We look for the biaxial strain in the (001) plane that brings the volume per atom of ZnCdTeSe (Pmm2) to 27.869 Å³, allowing a tolerance of 0.020 Å³. The calculations use SOGGA in VASP. Since calculations could be done at 0, +1, +2 and +3 % only, the question must be answered among these values.

Starting at 0 %, we find 27.675 Å³.

The value so far is too low. Since stretching a crystal usually gives it more volume, the next setting to try is +1 %, which gives 27.859 Å³.

The result is therefore acceptable and no further runs are needed.